### Search over pressure for a wanted minimum direct gap of Se2C (Pa-3)

Calculations with mBJ in VASP determine the pressure that brings the minimum direct gap of Se2C (Pa-3) to 2.355 eV within 0.040 eV. The structures used had been relaxed with r2SCAN+rVV10. Of all settings, only 0, 1.5, 3 and 6 GPa can be used for runs.

First run at 0 GPa gives 2.863 eV. The first run used the extreme setting, and its value was too high, so only settings on one side remain. Next is 1.5 GPa, giving 2.578 eV.

The last two runs, joined by a straight line, put the target near 2.7 GPa. At 3 GPa, the closest setting available: 2.381 eV. The search is complete after three runs, as this result lies within tolerance.

Below are all runs, in the order they were made.

```json
[
  {"pressure (GPa)": 0, "minimum direct gap (eV)": 2.863},
  {"pressure (GPa)": 1.5, "minimum direct gap (eV)": 2.578},
  {"pressure (GPa)": 3, "minimum direct gap (eV)": 2.381}
]
```